# Solution sheet: strain along [100] under uniaxial stress and the minimum optical phonon frequency of Al2CoRh (P4/mmm)

The target is a minimum optical phonon frequency of 161.6 cm⁻¹ for Al2CoRh (P4/mmm), within 0.7 cm⁻¹. The setting to vary is the strain along [100] under uniaxial stress. Each run uses MACE-MPA-0 in MACE. The choice of setting is limited to -1.5, -0.75, 0, +0.75 and +1.5 %.

At 0 %, the first run gives 165.8 cm⁻¹.

This is above the target. With only one run, the direction is unclear. So we also run at +0.75 %. The result is 161.9 cm⁻¹. The value lies within the tolerance, so we stop.